My aim in this section is to find the strain along [001] under uniaxial stress at which Ga2InN3 (I-4m2) attains a band gap of 0.72 eV, to within 0.01 eV. The calculations were done with PBEsol, using VASP 6.6.1. The available data are limited to the settings -2, -1, 0, +1 and +2 %.

The first run, at -1 %, gives 0.69 eV. The value is below the target, and a single run does not show which way to go. A second calculation at +1 % gives 0.63 eV.

A straight line through the last two runs reaches the target at about -2.0 %. The nearest available setting is -2 %, and there I obtain 0.72 eV. With this result inside the tolerance, no further runs are needed. The search took three runs.